The mean nearest-neighbour distance of AlNi (CsCl type) as a function of share of Ni replaced by Ag

At which share of Ni replaced by Ag does the mean nearest-neighbour distance of AlNi (CsCl type) come to 2.590 Å, within 0.010 Å? We answer this with r2SCAN calculations in the unnamed plane-wave code. Calculations are available only at 0, 25, 50, 87.5 and 100 %.

At 25 %, the first calculation yields 2.553 Å.
With the value too low and only one point available, the direction is unclear. A second run at 50 % gives 2.619 Å.
Between 25 % and 50 %, two adjacent settings, the result passes through 2.590 Å without either run falling within the tolerance. The search thus ends without a match. The nearest result, 2.619 Å, belongs to 50 %, and interpolation places the target at about 39 %.